**Picking out a crystal of wanted minimum optical phonon frequency from crystals with the antifluorite structure**

Target: a minimum optical phonon frequency of 215 cm⁻¹, within 6 cm⁻¹, from a pool of 10 crystals with the antifluorite structure. Each run covers one candidate, using PBE in GPAW. The table below lists the mean atomic mass of each candidate, which is already known.

| candidate | mean atomic mass (u) |
|---|---|
| Mg2Pd | 51.68 |
| Al2Pd | 53.46 |
| V2Co | 53.61 |
| Hg2Pt | 198.75 |
| Co2P | 49.61 |
| Al2Au | 83.64 |
| Mg2Sn | 55.77 |
| Ca2Sn | 66.29 |
| Be2Sn | 45.58 |
| Hf2Pd | 154.47 |

The choice is guided by earlier results for crystals with the antifluorite structure: where the mean atomic mass is higher, the minimum optical phonon frequency is mostly lower. We start with Co2P, which gives 298 cm⁻¹. The value lies above the target. Next is Al2Au, whose mean atomic mass of 83.64 u is higher, and it gives 220 cm⁻¹. Here the search ends, since this is the crystal that was looked for.